For Te (P3_121), the pressure is sought at which the lattice parameter c comes to 6.08 Å, with a tolerance of 0.02 Å. The runs are PET-OMat-S+D3(BJ) calculations performed in UPET. The set of settings at which runs are possible is limited to 0, 1.5, 3 and 4.5 GPa.

The search begins at 4.5 GPa, where the value is 6.15 Å.

The search began at an extreme of the available settings. The value obtained there was too high, which leaves only settings on one side. Of these, 1.5 GPa is taken next and gives 6.09 Å. This meets the target: at 1.5 GPa the value is 6.09 Å, after two runs in total.